Finding the share of Ga replaced by Al at which the lattice parameter a of Ga4Sb3P (P-43m) is 5.989 Å, within 0.002 Å, took several r2SCAN calculations in the unnamed code, which I describe below. Bear in mind that the calculations can be set up at 0, 25, 50, 75 and 100 % and at no other settings.

The first setting was 0 %, with a result of 5.962 Å. Since the starting run sat at the extreme end of the range and its result was already too low, the search could only move the other way. I tried 25 % next and got 5.972 Å. A straight line through the last two runs reaches the target at about 67 %, and the nearest setting available is 75 %, which gave 5.990 Å. Since this lies within the tolerance, the search was complete after three runs.